Which of 11 films that contain aluminium has a minimum direct gap of 2.47 eV, within 0.07 eV? Calculations with PBEsol in Quantum ESPRESSO answer this, one candidate at a time. Previous calculations have already established the mean nearest-neighbour distance of the candidates, and these values are listed here.

| candidate | crystal structure | film | mean nearest-neighbour distance (Å) |
|---|---|---|---|
| AlBN2(11-20) | P3m1 | 7.1 Å | 1.59 |
| Ba9Al2GaN9(0001) | – | 8 Å, Al at the surface | 2.21 |
| AlGa3In2N6(10-10) | P31m | 4.9 Å | 1.91 |
| AlIn2P3(010) | Imm2 | 6.1 Å | 2.44 |
| Al5Ga3B2N10(11-20) | – | 8 Å, B at the surface | 1.73 |
| AlGa3As2P2(010) | Cm | 5.9 Å | 2.37 |
| YAlN2(11-20) | P3m1 | 5.2 Å | 1.97 |
| AlGa4As5(11-20) | R3m | 4.0 Å | 2.40 |
| Al2B3As5(11-20) | R3m | 3.6 Å | 2.07 |
| AlGa2AsP2(010) | Cm | 7.8 Å | 2.35 |
| NbAlO4(001) | C2/m | 12.3 Å | 1.86 |

Earlier results for films that contain aluminium show that those with a larger mean nearest-neighbour distance mostly have a smaller minimum direct gap. This guides the choice among the candidates.

The first candidate is AlGa2AsP2(010), whose minimum direct gap comes out as 1.30 eV. The value is below the target, and the next candidate is therefore YAlN2(11-20), whose mean nearest-neighbour distance of 1.97 Å is smaller. Its result is 1.41 eV. Being too low, this points towards a smaller mean nearest-neighbour distance. The candidate Al5Ga3B2N10(11-20), with a mean nearest-neighbour distance of 1.73 Å, gives 2.22 eV. Joining the last two results by a straight line suggests a mean nearest-neighbour distance of about 1.66 Å for the target. Among the crystals not yet calculated, AlBN2(11-20), with 1.59 Å, lies nearest, and its result is 2.48 eV. The value lies within the tolerance, so this is the crystal the search was meant to find.